# Picking out one of the crystals of space group C2/m that contain cobalt by its mean nearest-neighbour distance

Target: a mean nearest-neighbour distance of 2.41 Å, within 0.02 Å, among 16 crystals of space group C2/m that contain cobalt. Each candidate is calculated separately with PBEsol in VASP.

Known mean atomic mass for all candidates:

```
candidate   mean atomic mass (u)
CoNi3                         59
Fe4Co                         56
CoNi4                         59
Li2CoNiO4                     24
Al3CoIr2                      87
Fe2Co3                        58
CoCu3                         62
Ca4CoNiO6                     31
Ti3Al2Co2                     45
CrCoPt2O4                     71
ZrNbCo4Si4                    53
CaZrCo4Si4                    48
FeCoSi4                       38
LiGaCo2O4                     32
SrCaCo4As4                    66
FeCo2Ni3                      58
```

For crystals of space group C2/m that contain cobalt, previous results show the mean nearest-neighbour distance is mostly larger where the mean atomic mass is higher. We use this to pick the next candidate.

First candidate: ZrNbCo4Si4. Its mean nearest-neighbour distance comes out at 2.32 Å.

The result is below the target, so the next candidate should have a higher mean atomic mass. CoNi3 has 59 u and comes out at 2.44 Å.

That's too high, so next is a crystal with a lower mean atomic mass: Fe4Co, at 56 u. It gives 2.42 Å.

That matches the target of 2.41 Å, and the search is done after three runs.